The task was to set the pressure so that AlP (zinc blende) had a band gap of 1.46 eV, within 0.01 eV. Calculations with PBE in FLEUR MaX-R8.1 answered it. The crystal structures had been relaxed with PBEsol before these calculations. We could run the calculations at 0, 1.5, 3 and 6 GPa and at no other settings.

A first run at 0 GPa came out at 1.59 eV. The first run sat at the edge of the available settings, and its value came out too high. That left one side to search. 1.5 GPa came next and gave 1.56 eV. From the last two runs, a straight line gave about 6.5 GPa. We took 6 GPa, the closest available. It gave 1.46 eV. That met the tolerance. The search was over after three runs.